Finding the share of Zn replaced by Al that gives Zn5Au (P-62m) a target lattice parameter a

At which share of Zn replaced by Al does the lattice parameter a of Zn5Au (P-62m) reach 4.812 Å, within 0.007 Å? You answer this with HISS calculations in the unnamed plane-wave code. For this task, you pick your runs from 0, 3.33, 6.67 and 20 % and from nothing else.

You start at 0 % and obtain 4.826 Å. The first value is too high, and the setting behind it already lies at the edge of the range. The remaining candidates all lie on one side, and 3.33 % comes next. It yields 4.790 Å. No setting reaches the target of 4.812 Å. The neighbouring settings 0 % and 3.33 % give results on either side of it, but neither lies within the tolerance. The closer one is 0 %, with 4.826 Å. A straight line between the two results crosses the target at about 1.3 %.